## Dependence of the density of ZnS (P6_3mc) on biaxial strain in the (0001) plane

The biaxial strain in the (0001) plane at which the density of ZnS (P6_3mc) reaches 4.003 g/cm³, within 0.010 g/cm³, is sought by calculations with PET-OMat-S in UPET 0.3.1. Runs are restricted to -2, -1, 0, +1 and +2 %.

A value of 4.062 g/cm³ results from the initial run at −1 %.

The value obtained so far is too high. Since stretching a crystal usually lowers its density, 0 % was run next, and 4.004 g/cm³ was obtained.

The tolerance is met, and the search is concluded after two runs.